Identifying a crystal with a specified formation energy among crystals of space group P4/mmm

We sought the crystal among 13 crystals of space group P4/mmm whose formation energy is -1.7061 eV/atom, within 0.1000 eV/atom. The formation energy was calculated for one candidate at a time with PBE in VASP.

For each candidate, the mean nearest-neighbour distance has been calculated previously. The values are collected below.

| candidate | mean nearest-neighbour distance (Å) |
|---|---|
| BaCaHf2O6 | 2.245 |
| CoPdSi4 | 2.359 |
| PrMn2Ge2C | 2.276 |
| Sr3ZrTi2O9 | 2.144 |
| In2AgSn | 3.121 |
| LiLaSn2O6 | 2.193 |
| KNaTa2O6 | 2.161 |
| SrSn2PbO6 | 2.227 |
| AlCu2Ru | 2.559 |
| HfVN2 | 2.191 |
| FeCo7 | 2.472 |
| SrCaF4 | 2.437 |
| La2GaCu | 3.210 |

The search is guided by a trend seen in earlier results for crystals of space group P4/mmm. In these, a larger mean nearest-neighbour distance is mostly accompanied by a higher formation energy.

LiLaSn2O6 was calculated first and gave a formation energy of -2.0289 eV/atom. To raise the result, the next candidate needed a larger mean nearest-neighbour distance. PrMn2Ge2C, with 2.276 Å, gave -0.4210 eV/atom. Drawing a straight line through the last two results gives a mean nearest-neighbour distance of about 2.210 Å for the target. We chose SrSn2PbO6, at 2.227 Å, and obtained -1.7630 eV/atom. It is therefore the crystal that was looked for. The search required three runs.